Runs with PBEsol in VASP are to find the strain along [001] under uniaxial stress at which the maximum atomic spin moment of MnFe2Ni5Pt2 (P4mm) is 3.300 μB, within 0.004 μB. Runs are possible only at -3.6, -2.4, -1.2 and 0 %.

Beginning at 0 %: 3.210 μB. Too low at the first run, which used the outermost setting. The next run therefore uses -1.2 % and gives 3.254 μB. A straight line through the last two runs reaches the target near -2.5 %. The nearest available setting is -2.4 %, which gives 3.282 μB. A straight line through the last two results points to about -3.2 %. -3.6 % is the nearest setting and gives 3.300 μB. The target of 3.300 μB is met within tolerance, so the search stops here.